Finding the biaxial strain in the (0001) plane that gives Mn3Al3IrSn (P-6m2) a target density

Using PBE in GPAW, I searched for the biaxial strain in the (0001) plane that gives Mn3Al3IrSn (P-6m2) a density of 8.35 g/cm³, within 0.01 g/cm³. Runs were possible only at -2.4, -1.6, -0.8 and 0 %, so the answer is limited to these settings.

The run at 0 % comes first and gives 8.08 g/cm³. The value so far is too low. Since stretching a crystal usually lowers its density, I moved to -1.6 %, which gave 8.26 g/cm³. Drawing a straight line through the last two results, I expect the target at about -2.40 %. At -2.4 %, the nearest setting, I get 8.35 g/cm³. This is within the tolerance, so I stopped after three runs.